The question is at which biaxial strain in the (0001) plane the band gap of MoSeS (R3m) reaches 1.419 eV, within 0.010 eV. Calculations with HSE06+D3(BJ) in VASP answer it. Relaxation of the structures was done separately, with r2SCAN+D3(BJ). Each run must use one of the settings -1.5, -0.75, 0, +0.75 and +1.5 %.

At 0 % the result is 1.353 eV.

This falls short of the target. A second setting is tried to see the trend. At −1.5 % the result is 1.418 eV. The tolerance is met. The search is complete after two runs.